Memo: which of the crystals of space group C2/m that contain oxygen meets the wanted volume per atom

I am looking for a crystal among 10 crystals of space group C2/m that contain oxygen whose volume per atom is 12.501 Å³, give or take 0.300 Å³. Each candidate is calculated separately with MACE-MPA-0+D3(BJ) in MACE 0.3.16.

I start from the mean atomic mass, which is available for all candidates:

| candidate | mean atomic mass (u) |
|---|---|
| Si3GeO8 | 23.7 |
| Sc2AlAg3O6 | 44.7 |
| Rb3GaO3 | 53.4 |
| Na3GaO3 | 26.7 |
| YAl2Cu3O6 | 35.8 |
| K3GaO3 | 33.6 |
| Mg3ZnO4 | 25.3 |
| Y2O3 | 45.2 |
| BaMoP2O8 | 35.3 |
| ScIn3Cu4O8 | 48.2 |

For crystals of space group C2/m that contain oxygen, earlier results link a higher mean atomic mass to a larger volume per atom in most cases. That guided which candidate I took. For Rb3GaO3, the first candidate, I get 20.077 Å³. Above the target, so next comes K3GaO3, whose mean atomic mass is lower at 33.6 u. It gives 17.794 Å³. The value lies above the target, which points to a lower mean atomic mass. The next candidate is Si3GeO8, with 23.7 u, and it yields 8.345 Å³. From the last two runs, a straight line reaches the target at a mean atomic mass of about 28.1 u. I took Na3GaO3 (26.7 u), the nearest one left, and got 13.544 Å³. A straight line through the last two results puts the target at a mean atomic mass of about 26.1 u. Of the remaining candidates, Mg3ZnO4 comes nearest (25.3 u), and it gives 9.466 Å³. I stopped the search at this point. According to the results so far and the rule that guided the selection, a suitable crystal would need a mean atomic mass between 25.3 u and 26.7 u. No remaining candidate on my list meets that condition. The nearest I reached was 13.544 Å³, for Na3GaO3, over five runs in total.